## How to pick, from crystals that contain magnesium, a crystal with a chosen minimum direct gap

We want to find, among 9 crystals that contain magnesium, a crystal with a minimum direct gap of 1.35 eV, allowing 0.10 eV either way. The minimum direct gap is calculated for one candidate after another with revPBE in Elk. Before these calculations, the crystal structures had been relaxed with a different method, PBEsol. The table below gives the mean atomic mass of each candidate, which we know beforehand.

\begin{tabular}{lrr}
\hline
candidate & structure & mean atomic mass (u) \\
\hline
MgCd2SeS2 & P3m1 & 65.37 \\
MgZnSeS & R3m & 50.18 \\
MgPb2SeS2 & P-3m1 & 96.97 \\
CaMgS2 & R-3m & 32.13 \\
Mg2C & antifluorite & 20.21 \\
MgCdSeS & R3m & 61.94 \\
SrMgS2 & R-3m & 44.01 \\
MgSnSeS & R3m & 63.51 \\
BaMgS2 & R-3m & 56.44 \\
\hline
\end{tabular}

Among crystals that contain magnesium, earlier results show that the minimum direct gap is mostly smaller when the mean atomic mass is higher. This guides our choice of candidate. First up is Mg2C, for which we obtain 1.50 eV. We are above the target, so we go to SrMgS2, whose mean atomic mass of 44.01 u is higher. This gives 3.35 eV. Against our expectation, SrMgS2 gives a result further from the target. Clearly more than the mean atomic mass matters here, and we carry on. We are above the target, so we go to MgPb2SeS2, whose mean atomic mass of 96.97 u is higher. This gives 0.86 eV. We are below the target, so we go to MgCd2SeS2, whose mean atomic mass of 65.37 u is lower. This gives 1.27 eV. We are now close enough to the target of 1.35 eV, and this crystal is the one we wanted.